Using PBE in Quantum ESPRESSO, the biaxial strain in the (001) plane is varied until the strain normal to the plane of Sr3Ti2O7 (I4/mmm) lies within 0.1 % of 1.5 %. Only the settings -2, -1, +1 and +2 % were available for the runs.

Starting at -1 %, the calculation gives 0.7 %. The value so far is too low. Since a crystal that is stretched in a plane usually gets thinner across it, the next setting is -2 %, which gives 1.5 %. Here the target of 1.5 % is met within the tolerance, after two runs in total.